This section seeks the biaxial strain in the (001) plane that brings the density of Ge2OF2 (C2/m) to 4.340 g/cm³, within 0.005 g/cm³. The calculations are done with r2SCAN+rVV10 in VASP. Within this work, runs are possible at -1.5, -1, -0.5 and 0 % and at no other settings.

A first run is made at 0 % and gives 4.277 g/cm³. It is known that stretching a crystal usually lowers its density. With the present value too low, the next run therefore uses −0.5 %, which yields 4.310 g/cm³. Drawing a straight line through the last two results puts the target at about −0.95 %, so the next run is at −1 %, the nearest setting available. It gives 4.342 g/cm³. The run at −1 %, with 4.342 g/cm³, meets the target of 4.340 g/cm³. In all, three runs were needed.